Calculations with PET-OMat-S+D3(BJ) in UPET are used to find the pressure at which the mean nearest-neighbour distance of WMoTe2Se2 (P3m1) equals 2.5824 Å within 0.0010 Å. The available settings are 0, 1.5, 3 and 4.5 GPa. No other setting can be run.

The search begins at 4.5 GPa, with a result of 2.5798 Å. It is known that pressure usually brings the atoms closer together. Because the current value is too low, the next run used 1.5 GPa and obtained 2.5929 Å. The results at 1.5 GPa and 4.5 GPa bracket the target. A run at 3 GPa gives 2.5862 Å. Between the adjacent settings 3 GPa and 4.5 GPa the result crosses 2.5824 Å, but neither lands within the tolerance, so no available setting fits. The nearest result is 2.5798 Å, from 4.5 GPa. A straight line through both results meets the target at roughly 3.9 GPa.